**Selecting from crystals of space group P4mm that contain oxygen by volume per atom**

Find which of 9 crystals of space group P4mm that contain oxygen has a volume per atom within 0.60 Å³ of 13.29 Å³. Each candidate is calculated in turn, using PBE in VASP 6.6.1.

Each candidate's mean atomic mass is already available and is listed here.

| candidate | mean atomic mass (u) |
|---|---|
| Zn2BeO3 | 31.3 |
| Mg2CdO3 | 34.8 |
| InCd3O | 93.6 |
| Cd2BiO2 | 93.2 |
| SnPb3O4 | 100.5 |
| ZnBe2SO3 | 23.4 |
| Ta2SiI2O | 110.0 |
| SnBi3O | 152.3 |
| Mg2ZnO3 | 27.0 |

We are guided by earlier results for crystals of space group P4mm that contain oxygen: where the mean atomic mass is higher, the volume per atom is mostly larger as well.

First, ZnBe2SO3: 12.06 Å³. The result is too low, so a crystal with a higher mean atomic mass comes next: Zn2BeO3, with a mean atomic mass of 31.3 u. It gives 12.88 Å³. This crystal therefore meets the requirement, which ends the search.